Calculations with PET-OMat-S+D3(BJ) in UPET were used to locate the pressure at which the lattice parameter a of Cs2LiYCl6 (Fm-3m) came to 9.85 Å, within 0.03 Å. Only the settings 0, 1.5, 3 and 6 GPa were available for the calculations.

A first calculation was performed at 0 GPa and yielded 10.43 Å. The next step followed from the fact that pressure usually shortens the lattice parameters. Given that the value so far was too high, 3 GPa was evaluated and produced 10.09 Å. A straight line through the last two runs reached the target at about 5.1 GPa. The nearest available setting, 6 GPa, gave 9.87 Å. This met the target of 9.85 Å within the tolerance, completing the search after three runs.